# Determination of the biaxial strain in the (0001) plane yielding a specified density for ZrSnSe4 (P-3m1)

The question is at which biaxial strain in the (0001) plane the density of ZrSnSe4 (P-3m1) comes to 5.769 g/cm³, within 0.020 g/cm³. It was answered by calculations with PBE+D3(BJ) using GPAW. The settings available for the runs are limited to -2, -1, 0, +1 and +2 %.

A first run was made at 0 % and gave 5.844 g/cm³.

Because stretching a crystal usually lowers its density, a value that is too high indicates on which side the next setting should lie. Accordingly, +1 % was tried, with a result of 5.765 g/cm³.

The value agrees with the target of 5.769 g/cm³ within the tolerance, and the search was therefore stopped after two runs.